### The Young's modulus of crystals that contain calcium and the search for a target value

For 11 crystals that contain calcium, a Young's modulus of 134.84 GPa is sought, within 4.00 GPa. One candidate at a time is calculated, using PET-OMAD-S in UPET.

Earlier calculations give the following values of mean nearest-neighbour distance for the candidates.

```
candidate           mean nearest-neighbour distance (Å)
CaZnAsF (P4/nmm)                                 2.4414
Ca3PbSe4 (Pm-3m)                                 2.9710
Ba2CaMoO6 (I4/m)                                 2.1273
CaMoS4 (I4_1/a)                                  2.3083
SrCaF4 (P4/mmm)                                  2.3960
CaPb3 (Cu3Au type)                               3.4385
CaCl2 (fluorite)                                 2.8675
Ca2ZnWO6 (P2_1/c)                                2.0147
CaIn2Sn (P4/mmm)                                 3.2536
CaCl2 (Pbcn)                                     2.7119
CaWO4 (I4_1/a)                                   1.9020
```

It has been found for crystals that contain calcium that, where the mean nearest-neighbour distance is larger, the Young's modulus is mostly lower. This guides the search.

The first choice is Ca3PbSe4, with a result of 73.57 GPa. Too low a value is found. Next comes Ba2CaMoO6, whose mean nearest-neighbour distance is smaller, at 2.1273 Å. The result is 133.79 GPa. The crystal sought has therefore been found.